Selection from point defects in crystals that contain mercury by change in volume per atom

The search covers 15 point defects in crystals that contain mercury, with a target change in volume per atom of -2.421 % and a tolerance of 0.200 %. Calculations are made with MACE-MPA-0+D3(BJ) in MACE, one candidate at a time.

For each candidate, the distance to the site's neighbours from previous calculations is shown in the table below.

```
candidate   crystal structure                                         defect  mean distance to neighbours (Å)
Hg2TeSe                   R3m                     Ag-doped, cell of 28 atoms                           2.6869
HgZnTe2                   R3m                     In-doped, cell of 28 atoms                           2.8553
Cd2HgTe3                I-4m2                      P-doped, cell of 30 atoms                           2.4977
LiHgP                     R3m  25% Se, +3% biaxial strain in the (111) plane                           2.7758
ZnHg2Te3                   C2                     In-doped, cell of 24 atoms                           2.8405
ZnHgS2                   P3m1                     In-doped, cell of 32 atoms                           2.4764
HgPbO3                   R-3c                                        16.7% N                           2.2392
CdHgS2                     Cm                                       8.33% Cl                           2.7949
HgS                    P3_221                      P-doped, cell of 24 atoms                           2.4322
ZnHg3Se2S2               Pmm2                      I-doped, cell of 32 atoms                           3.0156
Zn4HgTe5                  R3m                                         25% Al                           2.6671
GaHgSbTe                  R3m                                       12.5% Se                           2.6692
Mg2Zn3HgS6               P3m1                     In-doped, cell of 36 atoms                           2.5184
Zn2HgTe2Se               P3m1                     Mn-doped, cell of 24 atoms                           2.6236
Cd2HgS3                 I-4m2                     Cu-doped, cell of 30 atoms                           2.2947
```

Among point defects in crystals that contain mercury, a larger distance to the site's neighbours has mostly been found together with a larger change in volume per atom in earlier calculations, and the search is guided accordingly.

P-doped HgS is calculated first, giving -1.866 %.

Too high. A smaller distance to the site's neighbours is chosen next, that of Cu-doped Cd2HgS3 (2.2947 Å), which yields -2.532 %.

This matches -2.421 % within the tolerance, so the search is concluded with this crystal.